Sought here is the share of Pd replaced by Au that gives PdPt4 (R-3m) a volume per atom of 15.4 Å³ within 0.1 Å³. The values come from PBEsol in SIESTA. Runs are possible only at 0, 33.3, 66.7 and 100 %.

At 33.3 %, the first run gives 15.0 Å³. With the value below target and no direction yet known, a run at 0 % follows and yields 14.9 Å³. Moving away from the target calls for a reversal: 66.7 % yields 15.2 Å³. Not yet far enough. At 100 %, further along, the value is 15.4 Å³. The target of 15.4 Å³ is met within the tolerance, and the search is complete after four runs.